At which pressure does the density of CsCl (rock salt) come to 3.63 g/cm³, within 0.03 g/cm³? We answer this with calculations using LAK in VASP. The settings available for the runs were 0, 1, 2, 3 and 4 GPa, and no others.

The search begins at 0 GPa, with a result of 3.31 g/cm³. The value so far is too low. Since pressure raises the density, the next setting should lie on the side that corrects this, so we try 1 GPa, which gives 3.48 g/cm³. From the last two runs, a linear estimate gives about 1.9 GPa. We take the nearest available setting, 2 GPa, and obtain 3.62 g/cm³. With this result inside the tolerance, we can stop the search.

All of the runs described above are gathered in the table that follows, in the order they were made.

| pressure (GPa) | density (g/cm³) |
|---|---|
| 0 | 3.31 |
| 1 | 3.48 |
| 2 | 3.62 |